My question here is which of 12 crystals that contain titanium reaches a Debye temperature of 643.87 K, with a tolerance of 10.00 K. I answered it by calculating candidates one after another with PET-MAD-S 1.6 in UPET.

Earlier calculations provide the mean nearest-neighbour distance of every candidate, and I collect them here.

| candidate | structure | mean nearest-neighbour distance (Å) |
|---|---|---|
| Ti4NbRuC3N3 | Pm | 2.1117 |
| TiMo3N4 | P2/m | 2.1587 |
| Ti3Al2WC2 | P3m1 | 2.2813 |
| HfTiC2 | P4/nmm | 2.1803 |
| TiWC2 | Pmm2 | 2.1774 |
| Zr2TiSi2 | P4/mbm | 2.5954 |
| Ti2NbAl9 | C2/m | 2.7036 |
| Ti2Nb2CN3 | I4/mmm | 2.1593 |
| TiZnCl6 | R-3 | 2.3674 |
| Ti3V3Al2C4 | P-3m1 | 2.1703 |
| TiV | Pmmn | 2.5710 |
| TiAl5 | P-3m1 | 2.7883 |

Earlier results for crystals that contain titanium show that those with a larger mean nearest-neighbour distance mostly have a lower Debye temperature. I use this to guide the choice of the next candidate. For Zr2TiSi2, the first candidate, I obtain 511.07 K. The result is below the target. Moving to a smaller mean nearest-neighbour distance, I took TiZnCl6, at 2.3674 Å, which gives 310.81 K. With TiZnCl6 the value went the wrong way, against the expected tendency. Clearly the mean nearest-neighbour distance does not settle the matter alone, and the search goes on. As the value is too low, I went on to Ti4NbRuC3N3, whose mean nearest-neighbour distance of 2.1117 Å is smaller. The calculation gives 721.68 K. The straight line through the previous two points meets the target at a mean nearest-neighbour distance near 2.1601 Å. I chose Ti2Nb2CN3, at 2.1593 Å, as the nearest remaining candidate and found 678.90 K. A linear estimate from the last two results places the target near a mean nearest-neighbour distance of 2.1983 Å. The closest remaining candidate is HfTiC2 (2.1803 Å), which gives 639.10 K. This is the crystal I was looking for, so the search ends here, after five runs.